# Screening crystals of three elements for a target density

Among 12 crystals of three elements, we look for one whose density lies within 0.300 g/cm³ of 9.983 g/cm³. The calculations use GPAW 26.7.0 at the PBEsol level, one candidate at a time. The mean atomic mass of each candidate is already known and is listed below.

\begin{tabular}{lr}
\hline
candidate & mean atomic mass (u) \\
\hline
Sn2TeS (P4/mmm) & 99.27 \\
LiYCu4 (F-43m) & 58.34 \\
Ca2LiAl (Heusler) & 28.52 \\
Cd3SeS2 (I4/mmm) & 80.05 \\
Ni2CuSn (P-6m2) & 74.91 \\
ZrTaC2 (I4\_1/amd) & 74.05 \\
CdSb2O6 (P-31m) & 50.21 \\
CaLiGa2 (F-43m) & 46.62 \\
AlW2Mo3 (Pm) & 113.75 \\
NaLi2As (Heusler) & 27.95 \\
CrRh2O4 (spinel) & 45.97 \\
Hf2SN2 (P-3m1) & 83.41 \\
\hline
\end{tabular}

The choice of candidate is guided by earlier results for crystals of three elements: in these, the mean atomic mass and density mostly rise together, so a higher mean atomic mass points to a higher density. For the first candidate, AlW2Mo3, the result is 12.323 g/cm³. Too high. The next choice is Hf2SN2, whose mean atomic mass of 83.41 u is lower, and it yields 9.881 g/cm³. This is the crystal the search was looking for, so it ends here.